## The thickness of a hydrogen-capped film with (110) faces that gives SiGe (zinc blende) a chosen minimum direct gap

For SiGe (zinc blende), the minimum direct gap depends on thickness of a hydrogen-capped film with (110) faces. The aim is a value of 1.14 eV, within 0.03 eV. The calculations are done with r2SCAN in the unnamed code. The settings at which a calculation may be performed are restricted to 5.9, 9.9, 13.9 and 17.8 Å.

The first result is 1.31 eV. It comes from the run at 9.9 Å.

The value is too high. With one run, the direction is open. A second run at 5.9 Å yields 1.78 eV.

Wrong direction. The next setting is 13.9 Å, on the opposite side. Its result is 1.15 eV.

The target is 1.14 eV, and this is within the tolerance. We stop here.